We search for the biaxial strain in the (001) plane that sets the Drude plasma energy of AlCo (CsCl type) to 3.924 eV within 0.002 eV. Each run uses PBE in VASP. Calculations are available only at -1.6, -0.8, 0, +0.8 and +1.6 %.

We begin with 0 %, which gives 3.936 eV. This value is too high. One run does not show the direction, so we try +0.8 %. It gives 3.923 eV.

It matches 3.924 eV within the tolerance. The search ends after two runs. The exact value 3.924 eV corresponds to roughly +0.738 %, by interpolation between the runs.